Among 16 crystals that contain mercury, we look for one with a minimum direct gap of 0.535 eV, to within 0.080 eV. Candidates are calculated one after another with PBE in CP2K. The crystal structures had been relaxed with PBEsol before these calculations. Known values of the mean atomic mass for the candidates are listed here.

| candidate | structure | mean atomic mass (u) |
|---|---|---|
| MgHg2Te3 | I-4m2 | 134.7 |
| MgHgW2O8 | P2 | 60.0 |
| K2HgO2 | I4/mmm | 62.2 |
| ZnHgSeS | R3m | 94.3 |
| Hg3Pb2S5 | I-4m2 | 117.6 |
| Cd4HgSe4S | R3m | 99.8 |
| HgSiH2O4 | Pm | 36.8 |
| K4HgP2 | R-3m | 59.8 |
| Ta2Hg2O7 | Fd-3m | 79.6 |
| Mg3Zn2HgO6 | C2 | 41.7 |
| HgPdO2 | P2_1/c | 84.8 |
| Zn3CdHgS5 | R3m | 66.9 |
| LiHgPO4 | Pnma | 43.2 |
| Hg2TeSe | P2 | 151.9 |
| Rb2HgO2 | I4/mmm | 80.7 |
| HgSiO3 | C2/m | 55.3 |

For crystals that contain mercury, earlier results link mean atomic mass and minimum direct gap: where the mean atomic mass is higher, the minimum direct gap is mostly smaller. This trend guides the choice.

We start with HgSiH2O4 and obtain 1.226 eV.

The result is too high. With a higher mean atomic mass of 66.9 u, Zn3CdHgS5 is next and gives 0.763 eV.

A straight line through the last two results puts the target at a mean atomic mass of about 81.7 u. Of the remaining candidates, Rb2HgO2 comes nearest, at 80.7 u, and gives 2.198 eV.

Against the rule of thumb, Rb2HgO2 moved the value away from the target. The mean atomic mass alone does not decide the outcome. Since the value was above the target, the search moved to a higher mean atomic mass with Hg2TeSe, at 151.9 u, which gave 0.531 eV.

That meets the tolerance. The search ends here after four runs.